Choosing the biaxial strain in the (100) plane for a desired mean nearest-neighbour distance in NiSi (Pnma)

The aim of this search is to find the biaxial strain in the (100) plane at which the mean nearest-neighbour distance of NiSi (Pnma) reaches 2.2945 Å, within 0.0008 Å. The question is answered with PBE calculations in CP2K. Runs can be carried out only at -1.2, 0, +1.2 and +2.4 %, so the answer has to be found among these settings.

At 0 %, the first run gives a value of 2.2889 Å.

So far the value is too low. Since stretching a crystal usually moves its atoms apart, the next setting should lie on the side that corrects this, and +2.4 % was chosen. It gave 2.3021 Å.

Drawing a straight line through the last two runs places the target near +1.0 %. The closest setting that can be used is +1.2 %, and there the result is 2.2949 Å.

This meets the target: at +1.2 % the result is 2.2949 Å, close enough to 2.2945 Å. The search took three runs.